Solution: choosing the pressure that gives La2ScAlO6 (P4/mmm) its wanted volume per atom

The task is to find the pressure at which La2ScAlO6 (P4/mmm) has a volume per atom of 11.89 Å³, within 0.02 Å³. The runs use MACE-MPA-0 in MACE. Runs can be done only at 0, 1.5, 3 and 6 GPa.

A first calculation at 3 GPa yields 12.09 Å³. The value so far is too high. Since pressure lowers the volume per atom, the next setting is 6 GPa, which gives 11.90 Å³. That result is close enough to the target of 11.89 Å³, and the search stops after two runs.